This page records a search among 8 crystals of space group P4/mmm that contain oxygen for an effective hole mass of 1.3 mₑ, within 0.1 mₑ. Each candidate is calculated in turn with TPSS in VASP. All structures had been relaxed beforehand, with r2SCAN. From earlier calculations, the following values of band gap are available for the candidates:

| candidate | band gap (eV) |
|---|---|
| KYHf2O6 | 3.218 |
| TiAl2PbO6 | 0.462 |
| Ba2HfTiO6 | 1.901 |
| KYZr2O6 | 2.851 |
| LaAl2BiO6 | 3.202 |
| Ti2SnPbO6 | 1.249 |
| KYSn2O6 | 1.810 |
| KYTi2O6 | 1.744 |

Previous calculations on crystals of space group P4/mmm that contain oxygen mostly show a larger effective hole mass for those with a larger band gap. The search was guided accordingly.

For TiAl2PbO6, the first candidate, an effective hole mass of 0.4 mₑ is calculated. Too low a value is found, so the search moves to a larger band gap. For Ba2HfTiO6, with 1.901 eV, 1.2 mₑ is obtained. Since the result lies within the tolerance of the target, the search among the crystals is ended here, after two runs.